To find the shear strain between [1-100] and [11-20] that brings the minimum direct gap of MoTeSe (R3m) to 1.235 eV (within 0.006 eV), a series of PBE+D3(BJ) calculations was run in VASP 6.6.1. Runs are available only at 0, +2.25, +4.5 and +6.75 %.

A first calculation at 0 % returns 1.306 eV. Run one was made at the end of the range and returned too high a value. That leaves settings on one side only. +4.5 % comes next and gives 1.248 eV.

Continuing in the same direction to +6.75 % yields 1.218 eV. The search ends without a match. The target of 1.235 eV lies between the results for +4.5 % and +6.75 %, two neighbouring settings, but neither is within tolerance. The closest is +4.5 %, with 1.248 eV. A straight line between the two results reaches the target at about +5.5 %.

All runs described above are listed below in the order they were made.

| strain (%) | minimum direct gap (eV) |
|---|---|
| 0 | 1.306 |
| 4.5 | 1.248 |
| 6.75 | 1.218 |